The task: find the pressure at which TiBiO3 (cubic perovskite) has a volume per atom of 11.79 Å³, within 0.02 Å³. We calculate with PET-MAD-S 1.6 in UPET 0.3.1. Runs are available at 0, 2, 4 and 6 GPa and at no other setting, so the answer must be one of these.

Our first setting is 0 GPa. It gives 12.07 Å³.

The last value is too high, and pressure lowers the volume per atom. So we step to 2 GPa, where the calculation returns 11.95 Å³.

A linear estimate from the last two runs points to about 4.7 GPa. We run at 4 GPa, the closest setting we have, and get 11.83 Å³.

The value approaches the target but does not reach it. At 6 GPa, further along, we get 11.72 Å³.

The search ends without a match. Between the neighbouring settings 4 GPa and 6 GPa the result crosses 11.79 Å³, yet both miss the tolerance. 4 GPa gives the nearest value, 11.83 Å³, and the crossing lies at about 4.7 GPa by linear interpolation.

Here are all the runs from this section, in the order we carried them out.

| pressure (GPa) | volume per atom (Å³) |
|---|---|
| 0 | 12.07 |
| 2 | 11.95 |
| 4 | 11.83 |
| 6 | 11.72 |